Screening films with (0001) faces for a wanted surface energy

Out of 10 films with (0001) faces, we want the one with a surface energy of 1.37 J/m² within 0.10 J/m². The surface energy comes from PET-OMat-S+D3(BJ) calculations in UPET, done candidate by candidate.

Earlier calculations give the mean nearest-neighbour distance for each candidate, as listed below.

```
candidate       crystal structure    film  mean nearest-neighbour distance (Å)
Si3N4(0001)                P6_3/m   7.3 Å                                1.681
Al2O3(0001)                  R-3c  13.0 Å                                1.819
Sc2O3(0001)                 P-3m1  16.6 Å                                2.110
CaMg2Bi2(0001)              P-3m1   7.6 Å                                2.915
Ge3N4(0001)                P6_3/m   4.6 Å                                1.798
LaCl3(0001)                P6_3/m   6.6 Å                                2.791
B6As(0001)                   R-3m   7.9 Å                                1.745
Rh2O3(0001)                  R-3c   4.7 Å                                1.934
Gd2O3(0001)                 P-3m1  11.7 Å                                2.315
Lu2O3(0001)                 P-3m1  11.5 Å                                2.211
```

For films with (0001) faces, earlier results show a surface energy that is mostly lower where the mean nearest-neighbour distance is larger. We let this guide which candidate to try.

We begin with Gd2O3(0001) and obtain 1.06 J/m². That is too low, so next we take a crystal with a smaller mean nearest-neighbour distance: Lu2O3(0001), whose mean nearest-neighbour distance is 2.211 Å. It gives 1.09 J/m². Too low. The next candidate is Sc2O3(0001), with a smaller mean nearest-neighbour distance of 2.110 Å, and it gives 0.83 J/m². The result for Sc2O3(0001) moved away from the target, against the rule of thumb, so the mean nearest-neighbour distance is not all that counts. We carry on with the search. Since we fell short, we look for a smaller mean nearest-neighbour distance. Al2O3(0001), at 1.819 Å, gives 2.05 J/m². The linear estimate says a mean nearest-neighbour distance of about 1.981 Å. We pick Rh2O3(0001), whose mean nearest-neighbour distance of 1.934 Å is the closest available, and obtain 1.36 J/m². This is within the tolerance, so the search ends with this crystal after five runs.